For Ba2TiSnO6 (P4/mmm), the biaxial strain in the (001) plane is varied until the density reaches 6.89 g/cm³ within 0.01 g/cm³. All runs use PET-OMAD-S in UPET. Calculations can be performed at -3, -2, -1 and 0 % only.

The first run, at 0 %, gives 6.71 g/cm³. It is known that stretching a crystal usually lowers its density. As the value so far is too low, -2 % is the appropriate next setting. It yields 6.89 g/cm³. This is within the tolerance of the target, and the search ends after two runs.